## The transverse speed of sound of crystals of three elements and the search for a target value

Among 14 crystals of three elements, a crystal with a transverse speed of sound of 2.482 km/s is sought, with a tolerance of 0.100 km/s. Each candidate is calculated in turn, using PBE in VASP 6.6.1. The volume per atom of each candidate is known from earlier calculations. The following table lists these values.

| candidate | structure | volume per atom (Å³) |
|---|---|---|
| RhIrO4 | Cmmm | 10.8 |
| Li2HfN2 | P-3m1 | 10.0 |
| CaRuO3 | cubic perovskite | 12.0 |
| CoPdSi | half-Heusler | 13.9 |
| LaAsO4 | I4_1/amd | 15.4 |
| ZrHfC2 | P4/mmm | 12.8 |
| Zn3BeS4 | P-43m | 18.6 |
| Sc3InN | Pm-3m | 17.9 |
| Na4Cl3F | Pm-3m | 21.0 |
| B4P3N | P-43m | 10.2 |
| Y2ZnRh | P4/mmm | 21.5 |
| ZrVN2 | P4/mmm | 10.8 |
| Mg3Te2S | I-4m2 | 30.1 |
| NbWMo2 | Heusler | 16.3 |

Among crystals of three elements, a larger volume per atom mostly goes with a lower transverse speed of sound, as earlier results show. The search uses this to choose the next candidate.

1. The first calculation is for Sc3InN. It yields a transverse speed of sound of 4.091 km/s.
2. Since the result lies above the target, a crystal with a larger volume per atom is taken next: Y2ZnRh, at 21.5 Å³, which gives 2.125 km/s.
3. A straight line through the last two results puts the target at a volume per atom of about 20.8 Å³. Of the crystals left, Na4Cl3F comes nearest (21.0 Å³) and gives 2.729 km/s.

The three runs did not yield a crystal that meets the target of 2.482 km/s. On the basis of the results and the search rule, such a crystal would have a volume per atom between 21.0 Å³ and 21.5 Å³. There is no remaining candidate in that range. The closest value obtained was 2.729 km/s, for Na4Cl3F.